### Searching crystals of space group P4mm that contain platinum for a target elastic constant C44

Which of 8 crystals of space group P4mm that contain platinum reaches an elastic constant C44 of 122.41 GPa, within 2.00 GPa? We answer this with MACE-MPA-0 in MACE, calculating one candidate at a time. From earlier calculations, the formation energy of every candidate is known:

| candidate | formation energy (eV/atom) |
|---|---|
| Ti2ZnPt | -0.52 |
| Fe2Co2Ni3Pt | -0.09 |
| Fe2Co3Pt3 | -0.12 |
| Zr2ZnPt | -0.55 |
| MnNi9PdPt | -0.04 |
| FeCoNi9Pt | -0.04 |
| Al7NiPt2Ru4 | -0.79 |
| Hf2ZnPt | -0.58 |

For crystals of space group P4mm that contain platinum, earlier results link a higher formation energy to a higher elastic constant C44 in most cases, and the choice of the next candidate follows this trend. Ti2ZnPt comes first and gives an elastic constant C44 of 88.25 GPa. That is too low, so the next candidate has a higher formation energy: Fe2Co2Ni3Pt, at -0.09 eV/atom. It gives 125.50 GPa. A straight line through the last two results puts the target at a formation energy of about -0.13 eV/atom. Among the remaining candidates, Fe2Co3Pt3 comes nearest (-0.12 eV/atom), and it gives 121.55 GPa. With this result inside the tolerance, the search is complete.